### A target band gap among crystals that contain carbon

Using VASP 6.6.1 with mTASK, the workflow calculates the band gap of 12 crystals that contain carbon one by one until it finds a value of 2.963 eV, within 0.100 eV. Structural relaxation was carried out earlier with r2SCAN, and the relaxed structures served as input for these calculations.

For all candidates the mean atomic mass is known in advance, as the following table shows.

```
candidate           mean atomic mass (u)
Ga5Tl3C6 (Pm)                       73.8
Ga5In3C6 (Pm)                       54.7
Ti3SiC2 (P6_3/mmc)                  32.6
YAl2CNO (R-3m)                      30.8
Al2CO (I-42d)                       20.5
HgSn2C3N6 (C2/m)                    46.5
CaC2 (rutile)                       21.4
LuAl2CNO (R-3m)                     45.2
Al2AsCNO (R-3m)                     28.5
ScAl2CNO (R-3m)                     23.5
CuBC4N4 (P-43m)                     17.8
Mg2C3 (C2/m)                        16.9
```

In earlier results for crystals that contain carbon, crystals whose mean atomic mass is higher mostly have a band gap that is smaller, which serves as a guide for the selection. The search starts with Ga5In3C6, and the calculation gives 0.000 eV. The result falls short of the target, so the search moves to Al2CO, whose mean atomic mass of 20.5 u is lower. It gives 2.920 eV. This crystal is therefore the one the search was looking for, and the search ends after two runs.